We look for the pressure that brings the lattice parameter a of Mg (hcp) to 3.1531 Å, allowing a tolerance of 0.0020 Å. The calculations use PBE in SIESTA. Since calculations could be done at 0, 0.5, 1 and 1.5 GPa only, the question must be answered among these values.

The first run, at 0 GPa, gives 3.1924 Å. The value so far is too high. Since pressure usually shortens the lattice parameters, the next setting to try is 0.5 GPa, which gives 3.1789 Å. A straight line through the last two runs reaches the target at about 1.46 GPa. The nearest available setting is 1.5 GPa, which gives 3.1533 Å. This is within the tolerance, so the search ends here.

All of the calculations mentioned so far appear below, listed in the order in which they were run.

```
pressure (GPa)   a (Å)
0               3.1924
0.5             3.1789
1.5             3.1533
```